To find the biaxial strain in the (001) plane at which MgZn2Be2O5 (Cm) attains an in-plane stress of -5.4 GPa, within 0.4 GPa, we performed a series of PBEsol calculations with SIESTA 5.4.2. Since runs are possible only at -3, -1.5, +1.5 and +3 %, the answer is restricted to these values.

Starting at +3 %, we obtain 3.5 GPa.
It is known that more stretching needs more tensile stress. As the current result was too high, this pointed to -1.5 % as the next setting, and the run there gave -2.4 GPa.
Drawing a straight line through the last two points suggests that the target is reached at roughly -3.8 %. At the nearest available setting, -3 %, the calculation yields -5.3 GPa.
The result is thus within the tolerance, and the search concluded after three runs in total.